This search goes through 14 crystals that contain zinc to find a density of 6.7 g/cm³, within 0.2 g/cm³. One candidate is calculated at a time, using SevenNet-l3i5 in SevenNet. The candidates and their known mean atomic masses are as follows.

| candidate | mean atomic mass (u) |
|---|---|
| ZnNi (P4/mmm) | 62.04 |
| CaZnO2 (R3m) | 34.36 |
| MgZnPt (Imma) | 94.92 |
| ZnGa2Te4 (I-4) | 102.18 |
| V2ZnP4O14 (P-1) | 24.53 |
| Zn3P2 (Pn-3m) | 51.62 |
| Zn2CuO3 (C2) | 40.38 |
| ZnFe5O8 (F-43m) | 33.76 |
| MgZn4CdO6 (Cm) | 41.19 |
| TiZnSeC (R3m) | 51.06 |
| ZnCO3 (R-3c) | 25.08 |
| VZn4AlO8 (P2/m) | 33.39 |
| ZnPbPN (P3m1) | 79.39 |
| Zn4Se3O (P-43m) | 64.30 |

Earlier results for crystals that contain zinc show that those with a higher mean atomic mass mostly have a higher density. This guides the choice of the next candidate.

The search starts with Zn4Se3O, which gives 5.2 g/cm³. Since the value is too low, MgZnPt is chosen next for its higher mean atomic mass, 94.92 u. It gives 9.5 g/cm³. A straight line through the last two results reaches the target at a mean atomic mass near 74.98 u. Next is ZnPbPN, closest at 79.39 u, which gives 6.8 g/cm³. That settles it: this is the crystal that was looked for.